### Picking one of the crystals that contain aluminium by its minimum direct gap

Among 10 crystals that contain aluminium, one with a minimum direct gap of 4.320 eV is wanted. Results within 0.100 eV count as a match. The minimum direct gap comes from LDA (VWN) calculations in FLEUR, done for one candidate after another. A relaxation with LDA was done first. The calculations here use the resulting structures.

The mean atomic mass is already known for every candidate. It is listed in the table below.

| candidate | structure | mean atomic mass (u) |
|---|---|---|
| Sc3AlN4 | Pm-3m | 27.2 |
| GaAl3N4 | P3m1 | 25.8 |
| AlAs | Pa-3 | 51.0 |
| AlN | zinc blende | 20.5 |
| AlAs | zinc blende | 51.0 |
| AlSb | zinc blende | 74.4 |
| Al2CdTe4 | I-4 | 96.7 |
| AlTlSe2 | I4/mcm | 97.3 |
| LaAlO3 | cubic perovskite | 42.8 |
| NbAlO4 | P-4m2 | 30.6 |

We use a trend to guide the search. For crystals that contain aluminium, earlier results link a higher mean atomic mass to a smaller minimum direct gap in most cases.

1. The first candidate is Al2CdTe4. Its minimum direct gap comes out as 1.731 eV.
2. The result falls short of the target. The next crystal needs a lower mean atomic mass. LaAlO3 fits this with 42.8 u. Its result is 3.563 eV.
3. From the last two results, a straight line points to a mean atomic mass near 20.5 u. Among those left, AlN has the closest value, 20.5 u. The calculation gives 4.333 eV.

The target of 4.320 eV is met within the tolerance. The search over crystals took three runs.